PET-OMAD-S calculations in UPET are used to find the biaxial strain in the (010) plane at which the density of Al8AsP7 (Cm) equals 2.407 g/cm³ to within 0.005 g/cm³. Runs are available at -1, 0, +1 and +2 % and at no other settings.

A first calculation at -1 % returns 2.504 g/cm³.

The value obtained so far is too high. Since stretching a crystal usually lowers its density, the next run uses +1 %, which gives 2.439 g/cm³.

Drawing a straight line through the last two points puts the target near +2.0 %. We run the closest available setting, +2 %, and obtain 2.406 g/cm³.

The result is close enough to the target of 2.407 g/cm³, and no further runs are needed.